Using VASP with PBE, a series of runs is made to locate the strain along [100] under uniaxial stress at which the uniaxial stress of ScAlIn2O6 (Cm) matches −0.452 GPa to within 0.090 GPa. Only the settings -1, -0.5, +0.5 and +1 % are available for these runs.

The search begins at +1 %, where the value is 0.965 GPa. It is known that more stretching needs more tensile stress. With the present value too high, the search therefore moves to −0.5 %, which returns −0.474 GPa. This is within tolerance of the target, so the search ends here.